# The minimum direct gap of crystals of space group C2/c: a screening for a specified value

Among 9 crystals of space group C2/c, a crystal with a minimum direct gap of 0.25 eV, within 0.05 eV, is sought. Candidates are calculated one after another with PBEsol, using GPAW. Values of the volume per atom from earlier calculations are available for all candidates and are collected below.

```
candidate	volume per atom (Å³)
Ta2O5	12.0
Pb3TeSe2	29.9
Li7TaAs4	18.4
K2Sn2Se5	29.6
SiGe	21.4
Li7VAs4	17.7
SiGe2	21.9
FeSbO2F2	13.0
Li7NbAs4	18.4
```

The choice of the next candidate is guided by earlier results for crystals of space group C2/c, in which a larger volume per atom is mostly accompanied by a smaller minimum direct gap.

The first candidate is SiGe2, with a calculated minimum direct gap of 0.53 eV. Since the value exceeds the target, the next candidate should have a larger volume per atom. The calculation for K2Sn2Se5, whose volume per atom is 29.6 Å³, gives 1.14 eV. Against the expected tendency, K2Sn2Se5 takes the result further from the target. The volume per atom evidently does not determine the outcome alone, and the search goes on. As the value is too high, a candidate with a larger volume per atom is selected, namely Pb3TeSe2, with 29.9 Å³. Its result is 0.26 eV. This lies within the tolerance, and the crystal is accordingly the one being looked for.